## Search over share of Pb replaced by Hg for the lattice parameter a of NaLi2Pb (Heusler)

NaLi2Pb (Heusler), lattice parameter a. Want 6.843 Å, within 0.008 Å. Will scan share of Pb replaced by Hg. PBEsol calculations in Quantum ESPRESSO 7.5. Settings are limited to 0, 25, 75 and 100 %. Other values cannot be run.

First run at 0 %: 6.955 Å.

The value from the first run was too high. That run was already at an end of the available settings. So the search moves to the one side left. Next is 25 %, with 6.941 Å.

Good direction. Not enough. Tried 75 %: 6.861 Å.

Still short of target. Pushed on to 100 %. Result is 6.820 Å.

None of the settings gives a result within the tolerance. The target, 6.843 Å, lies between the results of the neighbours 75 % and 100 %. 75 % is nearest, with 6.861 Å. A straight line between them gives about 86 % at the target.